Setting the band gap of Si5SnC6 (P3m1) through the strain along [0001] under uniaxial stress

This section determines, by calculation with revPBE+D3(BJ) in CP2K, the strain along [0001] under uniaxial stress that gives Si5SnC6 (P3m1) a band gap of 1.01 eV to within 0.01 eV. Structural relaxation preceded the calculations and was carried out with PBE. At settings other than -2, -1, 0, +1 and +2 %, no runs could be done.

The first run, at 0 %, gives 0.99 eV. As the value is too low and its dependence on the setting is not yet known, a second calculation is performed at -2 %. It yields 1.04 eV. A straight line through the last two runs reaches the target at about -0.8 %. The nearest available setting is -1 %, which gives 1.02 eV. Since this value satisfies the tolerance, the search terminates after three runs.